**Screening band gaps of crystals that contain rubidium**

Goal: find, among 12 crystals that contain rubidium, a crystal whose band gap is 2.8 eV within 0.3 eV. Calculations use PBEsol in VASP, one candidate at a time. Before these calculations, all crystal structures had been relaxed with PBE. Already available for every candidate is the mean atomic mass, listed here.

| candidate | mean atomic mass (u) |
|---|---|
| Rb4CuSbBr3 (P-6m2) | 85.2 |
| RbCuTe (P4/nmm) | 92.2 |
| RbMgF3 (cubic perovskite) | 33.4 |
| RbNaTiF6 (F-43m) | 30.0 |
| RbSrCl3 (Cmcm) | 55.9 |
| Rb5CuSe3 (P-62m) | 80.9 |
| Rb2ZrCl6 (Fm-3m) | 52.8 |
| Cs3RbPt2Cl12 (P-4m2) | 72.2 |
| RbYAg8 (C2/m) | 103.7 |
| Rb2K2PCl (R-3m) | 52.6 |
| Rb3NaMg4F12 (Im-3m) | 30.2 |
| RbTlBi2O4 (C2) | 96.5 |

Previous data on crystals that contain rubidium link a higher mean atomic mass to a smaller band gap in most cases, and that steers which candidate comes next.

The search starts with RbYAg8, whose band gap comes out at 0.0 eV. With the value too low, Cs3RbPt2Cl12 comes next for its lower mean atomic mass of 72.2 u, and it gives 1.9 eV. A linear estimate from the last two results places the target near a mean atomic mass of 57.3 u. The closest remaining candidate is RbSrCl3 (55.9 u), which gives 5.0 eV. All three runs are done, and the search stops without a crystal that meets the target of 2.8 eV. By the rule we followed and the values in hand, the mean atomic mass should lie between 55.9 u and 72.2 u. Among the candidates not yet tried, none lies there. Best so far: Cs3RbPt2Cl12, with 1.9 eV.